Which of 12 films with (010) faces has an electron affinity of 3.2 eV, within 0.1 eV? The electron affinity is calculated for one candidate at a time, with HSE06@PBE in GPAW. The crystal structures had been relaxed with LDA before these calculations.

Below, the band gap of each candidate is given as found in earlier calculations.

```
candidate       crystal structure                    film  band gap (eV)
GaAl3As4(010)                  Cm                   6.0 Å          1.588
Ga3AlN4(010)                   Cm                   6.3 Å          3.418
La2S3(010)                   Pnma                   6.1 Å          2.987
HfO2(010)                  P2_1/c                  10.3 Å          3.228
HfSnS3(010)                  Pnma                   3.7 Å          2.984
GaAlAs2(010)                   Cm                   7.9 Å          2.213
SiO2(010)                      Cc                   4.3 Å          7.413
LiSbSe2(010)                   Cm                   5.6 Å          0.536
PdPtSe2S2(010)             P2_1/c                   5.6 Å          0.597
Zn3SeS2(010)                   Cc                  17.2 Å          3.379
GeSnTe2(010)                   Cm                   6.4 Å          0.564
ZnHg2Te2S(010)                  –  13 Å, S at the surface          0.918
```

Earlier results indicate that, for films with (010) faces, the electron affinity is mostly smaller where the band gap is larger. The choice of candidates follows this pattern.

First in line is SiO2(010), with a calculated value of 2.3 eV.

This is too low, so a crystal with a smaller band gap is tried next: Ga3AlN4(010), whose band gap is 3.418 eV. It gives 3.2 eV.

The result is close enough to 3.2 eV, so this crystal is the one the search was looking for.